# Finding the strain along [001] under uniaxial stress at which ThTi2O6 (C2/m) reaches a target effective hole mass

The task is to find the strain along [001] under uniaxial stress at which ThTi2O6 (C2/m) has an effective hole mass of 1.294 mₑ, to within 0.005 mₑ. Calculations with PBEsol, performed in the unnamed code, provide the answer. Each run must use one of the following settings: 0, +1, +2 and +3 %.

A first calculation is made at 0 %. The result is 1.263 mₑ.

An extreme setting was tried first. Its result falls short of the target, which leaves settings on one side only. Next: +2 %, with 1.335 mₑ.

The last two runs suggest, by a linear estimate, a setting of about +0.9 %. The closest one available is +1 %, and it yields 1.296 mₑ.

This result lies within the tolerance of the target, and the search ends here.